At which strain along [100] under uniaxial stress does the minimum direct gap of La2MgTiO6 (P2_1/c) come to 3.188 eV, within 0.007 eV? Calculations with PBEsol in Quantum ESPRESSO 7.5 answer this. Runs are possible at -1.6, -0.8, 0, +0.8 and +1.6 % only.

The search begins at 0 %, which yields 3.266 eV. This is above the target. One run does not show which way to move, so a second run follows at -0.8 %. It gives 3.301 eV. A straight line through the two latest results meets the target near +1.78 %. The closest available setting is +1.6 %, which gives 3.191 eV. This meets the target of 3.188 eV within the tolerance, so no further run follows.